Tuning the mean nearest-neighbour distance of Cd5Se2S3 (R3m) by pressure

Sought: the pressure that gives Cd5Se2S3 (R3m) a mean nearest-neighbour distance of 2.578 Å ± 0.006 Å. Method: PET-OMat-S. Program: UPET 0.3.1. Calculations are available only at 0, 2, 4 and 8 GPa.

At 0 GPa, the calculation yields 2.592 Å. The result is too high. The next setting, 2 GPa, was taken on the side indicated by the fact that pressure usually brings the atoms closer together. It gave 2.561 Å. Between the adjacent settings 0 GPa and 2 GPa the result passes the target 2.578 Å, but neither value is within the tolerance. The nearest result belongs to 0 GPa and is 2.592 Å. Interpolating linearly, the target would be reached at about 0.9 GPa.